The question is at which strain along [1-100] under uniaxial stress the band gap of Ga2SeS (P-6m2) reaches 1.03 eV, within 0.02 eV. I answered it with calculations using revPBE+D3(BJ) in VASP. All calculations start from structures already relaxed with PBE+D3(BJ). The available runs are at -2, -1, 0, +1 and +2 %, and computing at any other setting was not possible.

First try: 0 %, which gives 1.14 eV. To see which way to go from a value that is too high, a second run at +1 % is needed. It gives 1.04 eV. That matches 1.03 eV within tolerance, so the search is done.